### Finding the biaxial strain in the (0001) plane that gives GaIn3Se2S2 (P3m1) a chosen mean nearest-neighbour distance

The task is to find the biaxial strain in the (0001) plane at which GaIn3Se2S2 (P3m1) has a mean nearest-neighbour distance of 2.5325 Å, within 0.0010 Å, using PBE+D3(BJ) in GPAW 26.7.0. Calculations are available only at -3, -2, -1 and 0 %.

The search starts at 0 %, which gives 2.5490 Å. The value so far is too high. Since stretching a crystal usually moves its atoms apart, the next setting is -1 %, which gives 2.5405 Å. By a straight line through the last two points the target lies at about -1.9 %. The run at -2 %, nearest to it, gives 2.5319 Å. That is close enough to 2.5325 Å. The search needed three runs in all.